At which biaxial strain in the (0001) plane does the strain normal to the plane of TaNbN2 (P-6m2) reach 0.52 %, within 0.10 %? PBE calculations in Quantum ESPRESSO answer this. Calculations are available only at -2, -1, +1 and +2 %.

The first run, at +2 %, gives -1.04 %.

The current value is too low, and a crystal that is stretched in a plane usually gets thinner across it. This points to -1 % as the next setting. It gives 0.52 %. The value falls within the tolerance, and no further runs are needed.